# Searching crystals of space group P-3m1 for a chosen minimum direct gap

Here is our question. Which of 12 crystals of space group P-3m1 has a minimum direct gap of 4.95 eV, within 0.09 eV? We calculate the minimum direct gap for one candidate at a time, using TPSS in VASP.

The next table shows one known value per candidate. It is the volume per atom, taken from earlier calculations.

| candidate | volume per atom (Å³) |
|---|---|
| Hf2CN4 | 12.347 |
| BaMg2Bi2 | 34.415 |
| SrMg2Bi2 | 32.357 |
| Sc2InN3 | 11.944 |
| Hf2N2O | 11.828 |
| MgBe2N2 | 7.719 |
| AlGaCu2O4 | 10.603 |
| SiGe3 | 22.709 |
| CaMg2Bi2 | 30.399 |
| Hf2SeN2 | 15.018 |
| Na2PtC2 | 18.633 |
| K2PtC2 | 24.580 |

We can use earlier results for crystals of space group P-3m1. In these, a larger volume per atom usually comes with a smaller minimum direct gap. So the volume per atom helps us choose.

1. The first candidate is Hf2N2O. Its minimum direct gap comes out as 1.99 eV.
2. The result is below what we want. We turn to MgBe2N2, which has a smaller volume per atom of 7.719 Å³. Its calculation gives 4.96 eV.

This crystal fits. The search is over.